At what biaxial strain in the (110) plane does the maximum zone-centre phonon frequency without LO shift of BaZrO3 (cubic perovskite) reach 464.6 cm⁻¹, within 2.0 cm⁻¹? Calculations with PBE in Quantum ESPRESSO 7.5 are used to answer this. The available settings are limited to -1.2, 0, +1.2 and +2.4 %.

The first run, at 0 %, gives 469.2 cm⁻¹.

This is too high, and one run does not show in which direction to go, so a second run is made at +1.2 %. It gives 463.9 cm⁻¹.

The target value 464.6 cm⁻¹ is reached within the tolerance, which ends the search.

An exact value of 464.6 cm⁻¹ corresponds, by interpolation between the runs, to about +1.04 %.